Among 15 crystals that contain boron, a crystal with a transverse speed of sound of 3.82 km/s, to within 0.20 km/s, was sought. Candidates were calculated one after another with MACE-MPA-0, using MACE. The mean atomic mass of each candidate was already known and is listed in the following table.

\begin{tabular}{lr}
\hline
candidate & mean atomic mass (u) \\
\hline
MnCr2B2 (P4/mbm) & 36.11 \\
B4PN3 (Cm) & 14.53 \\
MnB2 (P6/mmm) & 25.52 \\
Ti2MnB6 (R-3m) & 23.95 \\
GaB2P3 (Imm2) & 30.71 \\
TaNbB2O8 (I-4m2) & 35.29 \\
ScInB2O6 (R32) & 27.74 \\
Ga3B2SbAs3N3 (P31m) & 51.61 \\
ScBS3 (R-3c) & 30.39 \\
Al3B2As3P2 (R3m) & 38.93 \\
InBP2 (P-4m2) & 46.89 \\
Y2Fe3CoB4 (C222) & 44.75 \\
YRe2SiB (Cmcm) & 100.04 \\
Al2B4PN5 (C222) & 16.52 \\
MoB4 (Immm) & 27.84 \\
\hline
\end{tabular}

In earlier results for crystals that contain boron, crystals whose mean atomic mass was higher mostly had a lower transverse speed of sound. Candidates were chosen with this in mind.

Starting with Ga3B2SbAs3N3, the calculation gave 2.34 km/s.

The value lay below the target, so the search moved to a lower mean atomic mass. For GaB2P3, with 30.71 u, the calculation gave 3.88 km/s.

With this result the search was complete, as the crystal met the target.